### Matching a target maximum zone-centre phonon frequency without LO shift within a set of crystals that contain aluminium

This search asks which of 12 crystals that contain aluminium reaches a maximum zone-centre phonon frequency without LO shift of 307.42 cm⁻¹, within 10.00 cm⁻¹. The maximum zone-centre phonon frequency without LO shift is computed for a single candidate at each step, with PBE in VASP.

Here is the mean nearest-neighbour distance of each candidate, as found in earlier calculations.

```
candidate   structure  mean nearest-neighbour distance (Å)
TaAl3          I4/mmm                               2.7284
AlGaBi2         P-4m2                               2.7897
Al3CuIr          P3m1                               2.4934
Zn2AlNi3       P4/mmm                               2.5000
Al2GaInSb4      P-42m                               2.7252
AlGaBiP          Pmm2                               2.5222
AlInCu2O4        P2/m                               1.9098
AlAgSeS            Cc                               2.3845
Al5Ag            C2/m                               2.8230
AlGaInP3           Cm                               2.4093
AlAuC2N4         C2/m                               1.4213
ZnAlInO4          R3m                               1.9688
```

For crystals that contain aluminium, earlier results suggest a simple guide: a larger mean nearest-neighbour distance usually comes with a lower maximum zone-centre phonon frequency without LO shift.

First up is ZnAlInO4. Its maximum zone-centre phonon frequency without LO shift is 653.64 cm⁻¹. Since the result is above the target, we pick a crystal with a larger mean nearest-neighbour distance, namely AlAgSeS (2.3845 Å). It gives 410.62 cm⁻¹. Linear estimate from the last two results: a mean nearest-neighbour distance of about 2.5610 Å. The nearest remaining candidate is AlGaBiP, with 2.5222 Å, and it gives 364.13 cm⁻¹. Drawing a straight line through the two latest results suggests a mean nearest-neighbour distance of about 2.6902 Å. The closest remaining candidate is Al2GaInSb4 (2.7252 Å), which gives 305.90 cm⁻¹. This is close enough, so the search ends with this crystal after four runs.